For SiSn3O8 (R-3), we want to find the biaxial strain in the (10-10) plane at which the mean nearest-neighbour distance comes to 1.902 Å, within 0.001 Å. We answer this with calculations using PET-OMat-S in UPET 0.3.1. The settings available to us are limited to -3, -1.5, 0, +1.5 and +3 %, so the search has to stay within these values.

We begin at 0 %. This first run gives 1.923 Å.

Let us use what we know from physics. The current value is too high, and stretching a crystal usually moves its atoms apart. That points us toward -3 %, and the calculation gives 1.903 Å.

We have reached 1.902 Å within the tolerance, and the search ends here.